We set out to find which strain along [010] under uniaxial stress gives AlIn2AsP2 (Cm) a mean nearest-neighbour distance of 2.4500 Å, within 0.0006 Å, by calculating with PBEsol in Quantum ESPRESSO. Any answer has to come from a short list, since runs are available at -2, -1, 0, +1 and +2 % and nowhere in between.

Starting at 0 %, we obtain 2.4440 Å. At this point the value is too low. It is well established that stretching a crystal usually moves its atoms apart, so +2 % is the sensible next step. It gives 2.4496 Å. This falls within the tolerance of the target, and the search ends after two runs.